Target density of ZnCr2O4 (spinel): scan over biaxial strain in the (001) plane

The task was to find the biaxial strain in the (001) plane at which the density of ZnCr2O4 (spinel) reached 5.48 g/cm³, within 0.01 g/cm³. This was answered with calculations using PBEsol in the unnamed code. Calculations were possible only at -2.4, -1.2, 0, +1.2 and +2.4 %, so the search was restricted to these settings.

A first run was made at 0 %. It gave 5.42 g/cm³. The next setting followed from physics: stretching a crystal usually lowers its density. As the value was too low, we ran -1.2 %, which gave 5.48 g/cm³. With this result inside the tolerance, the search was complete after two runs.